The aim is to identify, among 11 crystals of space group Imm2, one whose band gap equals 1.39 eV within 0.06 eV. Each candidate is calculated separately in GPAW 26.7.0 using PBE+D3. Relaxation of the crystal structures had been carried out beforehand with PBEsol.

The values of the mean atomic mass, known beforehand for all candidates, are given in the table below.

| candidate | mean atomic mass (u) |
|---|---|
| Cd5Te4S | 110 |
| Hg5Te4S | 155 |
| Al5Sb4P | 65 |
| In3AsP2 | 80 |
| AlGa2P3 | 43 |
| Ga3In2Sb5 | 105 |
| Al2GaP3 | 36 |
| Al2InP3 | 44 |
| Ga3AsP2 | 58 |
| Al3AsP2 | 36 |
| Cu2GeSe3 | 73 |

Previous results for crystals of space group Imm2 suggest that the band gap is mostly smaller when the mean atomic mass is higher, and the candidates are chosen accordingly.

1. Calculated first, In3AsP2 gives a band gap of 0.30 eV.
2. With the value too low, Al2GaP3 is chosen next for its lower mean atomic mass of 36 u. The calculation returns 1.60 eV.
3. The straight line defined by the last two results meets the target at a mean atomic mass of approximately 43 u. The next calculation is therefore for AlGa2P3, whose mean atomic mass of 43 u is the closest available, and it gives 1.62 eV.
4. The result for AlGa2P3 runs against the expected trend, moving away from the target. The mean atomic mass therefore offers only partial guidance, and the search continues. With the value too high, Ga3AsP2 is chosen next for its higher mean atomic mass of 58 u. The calculation returns 1.43 eV.

This lies within the tolerance around the target of 1.39 eV, so this crystal is the one sought. The search required four runs.